### Selection of a crystal by lattice parameter a from crystals of space group P3m1 that contain antimony

Among 9 crystals of space group P3m1 that contain antimony, we search for one with a lattice parameter a of 4.574 Å, within 0.009 Å. Candidates are calculated one at a time with PBE+D3 in SIESTA. Known values of the mean atomic mass for the candidates:

| candidate | mean atomic mass (u) |
|---|---|
| Al2SbAs | 63 |
| Ga2InSb2P | 88 |
| AlGaSbAs | 73 |
| Ga2InSb2As | 95 |
| AlIn2Sb3 | 104 |
| AlGa3Sb4 | 90 |
| AlGaSbP | 62 |
| AlGa2InSb4 | 96 |
| Ga4In2Sb4AsP | 92 |

Earlier results for crystals of space group P3m1 that contain antimony show that those with a higher mean atomic mass mostly have a larger lattice parameter a, which guides the choice.

Ga4In2Sb4AsP comes first and gives 4.352 Å.

The value is below the target. A candidate with a higher mean atomic mass, AlIn2Sb3 at 104 u, gives 4.575 Å.

This crystal satisfies the target within tolerance and is the one sought.